### Screening crystals of space group R3m that contain carbon by maximum zone-centre phonon frequency without LO shift

Which of 12 crystals of space group R3m that contain carbon has a maximum zone-centre phonon frequency without LO shift of 679 cm⁻¹, within 20 cm⁻¹? The maximum zone-centre phonon frequency without LO shift is calculated for one candidate at a time with PET-OMAD-S in UPET.

Before choosing, we collect what is already known. Earlier calculations provide the mean nearest-neighbour distance for each candidate:

```
candidate  mean nearest-neighbour distance (Å)
HfTaC                                   2.1969
HfNbC                                   2.2018
NbVC2                                   1.9712
HfSi6C7                                 1.9063
Nb2Ge3C5                                2.0108
AuCSN                                   1.5221
NbVSiC                                  2.2024
ScTiCN                                  2.1576
Si3GeSnC3                               1.9819
GeSn4C5                                 1.9701
TiNbC                                   2.1195
ScNbCS                                  2.3147
```

Among crystals of space group R3m that contain carbon, a larger mean nearest-neighbour distance mostly goes with a lower maximum zone-centre phonon frequency without LO shift, as earlier results show. We use this to choose among the candidates.

Starting with HfSi6C7, we obtain 893 cm⁻¹. The value exceeds the target, so a crystal with a larger mean nearest-neighbour distance comes next. For Nb2Ge3C5, with 2.0108 Å, the result is 706 cm⁻¹. To lower the result, we choose a larger mean nearest-neighbour distance. The candidate TiNbC (2.1195 Å) gives 672 cm⁻¹. The value is within the tolerance. This crystal is therefore the one sought, and the search ends after three runs.